A search over the biaxial strain in the (0001) plane for a target bulk modulus of GaBPN (P3m1)

The task is to find the biaxial strain in the (0001) plane that brings the bulk modulus of GaBPN (P3m1) to 152.9 GPa, within 2.0 GPa. Each run is a calculation with PBEsol in Quantum ESPRESSO. Calculations are available only at the following settings: 0, +1.2, +2.4 and +3.6 %.

The search starts at 0 %, which gives 167.1 GPa. The value from the first run is too high. That run used the outermost setting, so nothing lies further in that direction. We therefore turn to +2.4 %, and obtain 140.0 GPa. On a linear estimate, the target lies at about +1.3 %. The nearest setting we can use is +1.2 %. There the value is 153.4 GPa. That value falls within the tolerance, and the search stops here.

The table gives every run from the steps above. Rows follow the order of calculation.

```
strain (%)  bulk modulus (GPa)
0                        167.1
2.4                      140.0
1.2                      153.4
```